It was to be found which of 8 crystals that contain gold reaches a Young's modulus of 276.6 GPa, within 3.0 GPa. For this, the candidates were calculated one at a time with PBE, using VASP. From earlier calculations, the following values of volume per atom are available for the candidates:

| candidate | structure | volume per atom (Å³) |
|---|---|---|
| NaAuHg | P-6m2 | 23.1 |
| Be5Au | F-43m | 9.5 |
| AlAuS2 | P6_3/mmc | 19.8 |
| Ag3Au | Cu3Au type | 17.8 |
| GaCo4AuS8 | F-43m | 16.3 |
| GaAuO2 | P6_3/mmc | 12.5 |
| AgAu | WC type | 17.9 |
| Sc2AgAu | Heusler | 20.0 |

Among crystals that contain gold, earlier results indicate that the Young's modulus is mostly lower where the volume per atom is larger. This served as a guide in the search. First, GaCo4AuS8 was calculated, with a result of 129.9 GPa. To bring the result up, Be5Au was taken next, as its volume per atom of 9.5 Å³ is smaller. It gave 277.5 GPa. The search ended with Be5Au: its value of 277.5 GPa meets the target, after two runs.